Exercise: choosing from crystals that contain oxygen by extinction coefficient at 589 nm

Out of 10 crystals that contain oxygen, the aim was to find one with an extinction coefficient at 589 nm of 0.69, allowing 0.03. Candidates were calculated one after another with PBEsol in VASP 6.6.1.

From earlier calculations, the band gap was available for all candidates, as shown here.

\begin{tabular}{lr}
\hline
candidate & band gap (eV) \\
\hline
AlCuO2 (R3m) & 0.000 \\
Sc2Ge2O7 (C2/m) & 4.315 \\
SiSn6O8 (F-43m) & 1.286 \\
LaGaO3 (cubic perovskite) & 3.324 \\
VIn3O6 (R3) & 0.000 \\
PbZrO3 (cubic perovskite) & 2.325 \\
Be4SO3 (Imma) & 3.849 \\
Cu2PdPtO4 (P2/m) & 0.000 \\
GaInCuO4 (R3m) & 0.000 \\
BaHfAs2O8 (P-3m1) & 3.705 \\
\hline
\end{tabular}

Earlier data on crystals that contain oxygen showed a larger band gap mostly paired with a lower extinction coefficient at 589 nm. The next candidate was chosen with this in mind.

Starting with PbZrO3, we found an extinction coefficient at 589 nm of 0.00. The last value fell short of the target, so SiSn6O8, with its smaller band gap of 1.286 eV, was calculated next, giving 0.24. Since the value was below the target, the search moved to a smaller band gap with AlCuO2, at 0.000 eV, which gave 0.69. With the value inside the tolerance around the target of 0.69, this crystal was the answer, found after three runs.